## Reaching a wanted in-plane stress in CeAu4Si2 (Cmmm): a scan of the biaxial strain in the (100) plane

The aim is to find the biaxial strain in the (100) plane at which the in-plane stress of CeAu4Si2 (Cmmm) reaches -6.3 GPa, within 0.5 GPa. Calculations with PBE in GPAW 26.7.0 are used to answer this. The choice is limited to -3, -1.5, +1.5 and +3 %, because runs were possible only at these settings.

Starting at +3 % gives a value of 4.5 GPa. Up to this point the value was too high. It is known that more stretching needs more tensile stress, so the search moved to +1.5 % and obtained 2.4 GPa. A linear estimate from the last two runs puts the target at about -4.7 %, so the next run is at -3 %, the nearest setting available. It gives -6.4 GPa. The result lies close enough to -6.3 GPa to count as a match, and the search stopped here.